What we set out to find was the biaxial strain in the (001) plane that brought the density of RbBa4Sb3O (I4/mcm) to 4.97 g/cm³ within 0.01 g/cm³, using PBE calculations in VASP 6.6.1. Only the settings -2, -1, 0, +1 and +2 % are admissible for the calculations.

The first run, at 0 %, gave 4.94 g/cm³. Since stretching a crystal usually lowers its density, and our value was too low, we went to −1 % next. It came out at 5.01 g/cm³. We had bracketed 4.97 g/cm³ between the neighbouring settings −1 % and 0 %, but both results missed it by more than the tolerance. 0 % was the closer, with 4.94 g/cm³. If we drew a straight line between the two, it met the target at around −0.4 %.